Using PBE in VASP, we will calculate the effective electron mass of 8 crystals that contain aluminium one by one until we find one at 0.13 mₑ, allowing a deviation of 0.02 mₑ. From earlier calculations we already know the band gap of each candidate. The table lists them.

```
candidate     structure  band gap (eV)
Al4GaIn2As6P         Cm          0.885
ScAlP2             P3m1          1.649
SrAl2SnO6            R3          2.129
Al2Ga4As3P3       P-4m2          1.178
Al2SbAs          Pmc2_1          0.849
Sc3AlN4              Pm          1.047
AlGa2Cu3O6         C2/m          1.116
AlGa2As3         C222_1          0.684
```

Here a trend helps: among crystals that contain aluminium, a larger band gap mostly goes with a larger effective electron mass, according to earlier results. This guides which candidate to try next.

1. Starting with ScAlP2, the calculation yields 0.89 mₑ.
2. That is too high, so next is a crystal with a smaller band gap: Al2SbAs, at 0.849 eV. It gives 0.13 mₑ.

This is the crystal we were looking for, so the search is finished.